Searching over the pressure for a wanted lattice parameter c in YAlO3 (R32)

The aim is to find the pressure at which YAlO3 (R32) has a lattice parameter c of 13.7761 Å, to within 0.0200 Å. The runs use PBE in the unnamed plane-wave code. The available settings are 0, 2, 4, 6 and 8 GPa, and no others.

The first run, at 8 GPa, gives 13.6288 Å.

We are too low at the moment. Since pressure usually shortens the lattice parameters, 4 GPa is the sensible next step. It comes out at 13.7825 Å.

Good enough. The search is finished.